Finding the share of In replaced by Ga for a target transverse speed of sound in InP (zinc blende)

At which share of In replaced by Ga does the transverse speed of sound of InP (zinc blende) reach 2.59 km/s, within 0.02 km/s? We answer this with PET-OMAD-S calculations in UPET 0.3.1. Runs are only possible at the settings 0, 25, 50, 75 and 100 %.

The search begins at 100 %, with a result of 3.29 km/s. 50 % is tried next and gives 2.77 km/s. It was the only direction left, because the first run used an extreme setting and its value was too high. A linear estimate from the last two points puts the target near 33 %. We run at 25 %, the closest setting, and get 2.63 km/s. The change was in the right direction but too small. A run at 0 % yields 2.58 km/s. This matches the target of 2.59 km/s within tolerance. The search stops after four runs. The runs suggest, by interpolation, that exactly 2.59 km/s lies at about 5.0 %.